The aim is to find, among 12 crystals that contain oxygen, a crystal whose band gap is 5.16 eV, to within 0.20 eV. Candidates are calculated one after the other using rSCAN in VASP. The crystal structures were relaxed with LDA before these calculations. The table below gives the known mean atomic mass for each candidate.

| candidate | mean atomic mass (u) |
|---|---|
| GeSnO4 (Cmmm) | 42.6 |
| La2ScAlO6 (P4/mmm) | 44.6 |
| ScGa2InO6 (R3) | 39.5 |
| TiAlBi2O6 (I4/m) | 58.9 |
| TiSi3O8 (C2) | 21.7 |
| Ba2ZrHfO6 (P4/mmm) | 64.0 |
| ScGaIn2O6 (R3) | 44.0 |
| InCuO (Cmme) | 64.8 |
| ZrO2 (fluorite) | 41.1 |
| ScIn3O6 (R3) | 48.5 |
| Bi2SeO2 (I4/mmm) | 105.8 |
| SrNbTeO2 (P4/mmm) | 68.0 |

As a guide, earlier results show that crystals that contain oxygen with a higher mean atomic mass mostly have a smaller band gap. First up is Bi2SeO2, with a result of 0.97 eV. Too low. Moving to a lower mean atomic mass, the next choice is TiAlBi2O6 (58.9 u), which yields 0.00 eV. This does not follow the rule of thumb: TiAlBi2O6 moves away from the target. Other factors besides the mean atomic mass play a part, so more candidates are tried. Since the result is below the target, a crystal with a lower mean atomic mass comes next. TiSi3O8, at 21.7 u, gives 5.11 eV. This is the crystal that was being looked for, so the search ends here.